## Ionisation energy among films with (100) faces

In this part we want to find which of 12 films with (100) faces has an ionisation energy of 4.21 eV, within 0.10 eV. The ionisation energy is calculated for one candidate at a time with PBE in VASP. Earlier calculations give us the mean nearest-neighbour distance of each candidate, listed in the following table.

| candidate | crystal structure | film | mean nearest-neighbour distance (Å) |
|---|---|---|---|
| HfO2(100) | P4_2/mnm | 7.3 Å | 2.0104 |
| SiSnSeO3(100) | – | 9 Å, Se at the surface | 1.9068 |
| KMgAs(100) | P4/nmm | 9.2 Å | 2.8824 |
| ZnHg2Te2Se(100) | I-4m2 | 4.5 Å | 2.6284 |
| NaTaO3(100) | Cmcm | 7.2 Å | 1.9796 |
| Zn5TeSeS3(100) | Imm2 | 8.0 Å | 2.3592 |
| LiBeAs(100) | P4/nmm | 11.3 Å | 2.3825 |
| LaAlO3(100) | I4/mcm | 8.1 Å | 1.9763 |
| Ga3In2P5(100) | Imm2 | 4.0 Å | 2.3578 |
| Mg3Zn2O5(100) | C2/m | 8.7 Å | 1.9997 |
| ZrHfTi2O8(100) | I-4m2 | 3.4 Å | 1.8702 |
| GaIn2N3(100) | I-4m2 | 5.2 Å | 2.0326 |

Our choice was guided by earlier results for films with (100) faces, where those with a larger mean nearest-neighbour distance mostly have a lower ionisation energy.

The first candidate is Zn5TeSeS3(100), and its ionisation energy comes out as 5.19 eV. This is too high, so next we tried a crystal with a larger mean nearest-neighbour distance: LiBeAs(100), whose mean nearest-neighbour distance is 2.3825 Å. It gives 4.18 eV. This crystal fits the target of 4.21 eV, and the search ends after two runs.